# Target strain normal to the plane of LiH (rock salt): determination of the required biaxial strain in the (001) plane

For LiH (rock salt), the biaxial strain in the (001) plane giving a strain normal to the plane of -0.5 % within 0.1 % is located with PBEsol calculations in VASP. Only -2, -1, +1 and +2 % are supported as settings for new runs.

The calculation at -2 % yields 0.4 %.
It is known that a crystal that is stretched in a plane usually gets thinner across it. With the current value too high, +1 % was therefore chosen next, and -0.2 % was obtained.
A linear estimate from the last two runs puts the target near +2.5 %. At +2 %, the closest setting available, -0.5 % is obtained.
Since the target is reached within the tolerance, the search is complete.